## Determination of the biaxial strain in the (111) plane that yields a target density in SiC (zinc blende)

For SiC (zinc blende), the biaxial strain in the (111) plane is sought that yields a density of 3.239 g/cm³, with a tolerance of 0.008 g/cm³. Answers are obtained from rSCAN calculations carried out with VASP. Runs could be performed exclusively at 0, +1, +2 and +3 %, and no intermediate settings were considered.

A first calculation is made at +3 %, giving 3.068 g/cm³.

The value obtained so far is too low. Since stretching a crystal usually lowers its density, the next run used +2 %, which gave 3.123 g/cm³.

A linear estimate from the last two runs gives about -0.1 %. The nearest setting that can be used is 0 %, yielding 3.238 g/cm³.

The result agrees with the target of 3.239 g/cm³ within the tolerance, which concludes the search.